SnPbSeS (single layer): the biaxial strain in its plane at which a target mean nearest-neighbour distance is reached

Sought is the biaxial strain in its plane at which SnPbSeS (single layer) has a mean nearest-neighbour distance of 2.6630 Å (within 0.0004 Å). Calculations with LDA in GPAW are used for this. The runs are restricted to -1.5, -0.75, 0, +0.75 and +1.5 %.

At 0 %, a value of 2.6593 Å is found in the first run. Too low a value is found, but one run does not show the direction. A second run at +1.5 % gives 2.6541 Å. The last two runs are joined by a straight line, which meets the target at about −1.07 %. The nearest setting, −0.75 %, gives 2.6615 Å. A straight line through the last two runs reaches the target at about −1.21 %. The nearest available setting, −1.5 %, gives 2.6631 Å. The search ends at −1.5 %, where 2.6631 Å is obtained, after four runs.

All runs described above are listed in the table below, in the order in which they were carried out.

| strain (%) | mean nearest-neighbour distance (Å) |
|---|---|
| 0 | 2.6593 |
| 1.5 | 2.6541 |
| −0.75 | 2.6615 |
| −1.5 | 2.6631 |